Tuning the lattice parameter a of Si7Sn (Cm) through the share of Sn replaced by Ge

For Si7Sn (Cm), the share of Sn replaced by Ge is varied until the lattice parameter a reaches 14.43 Å within 0.01 Å. Each run is a PBEsol calculation in VASP. At present, the runs are limited to 0, 33.3, 66.7 and 100 %.

First, at 33.3 %: 14.52 Å. Too high so far. A single point cannot tell which way the value moves, so another run is made at 66.7 %, giving 14.43 Å. With the target of 14.43 Å met within the tolerance, the search ends.